Target: an energy above the undeformed crystal of 10 meV/atom for WC (P-6m2), within 1 meV/atom. Calculations with r2SCAN in the unnamed plane-wave code search over uniaxial strain along x. Available settings for runs: -3, -2.5, -2, -1.5, -1 and -0.5 %, and none in between.

At -2.5 %, the result is 16 meV/atom. The value so far is too high. Since the energy rises as the crystal is deformed further, the next run uses -1.5 %, which gives 6 meV/atom. One side of the target is at -2.5 %, the other at -1.5 %. The run at -2 %, between them, gives 10 meV/atom. This is within tolerance of the target, 10 meV/atom, and the search ends after three runs.